The biaxial strain in the (0001) plane required for a set mean nearest-neighbour distance in LaNdO3 (P3m1)

We seek the biaxial strain in the (0001) plane at which LaNdO3 (P3m1) has a mean nearest-neighbour distance of 2.337 Å, to within 0.002 Å. The mean nearest-neighbour distance is calculated with LDA using VASP 6.6.1. Consider only -1.6, -0.8, 0, +0.8 and +1.6 %, since runs at any other setting are not possible here.

At 0 %, the calculation yields 2.346 Å.

The value so far is too high. Since stretching a crystal usually moves its atoms apart, the next setting is −0.8 %. It gives 2.340 Å.

The last step went the right way but not far enough. The next run is at −1.6 %, further on, and gives 2.332 Å.

The search ends without a setting that meets the target 2.337 Å. The results for the neighbouring settings −1.6 % and −0.8 % bracket it, yet both lie outside the tolerance. Setting −0.8 % comes closest, with 2.340 Å. By linear interpolation, the target would be reached at about −1.10 %.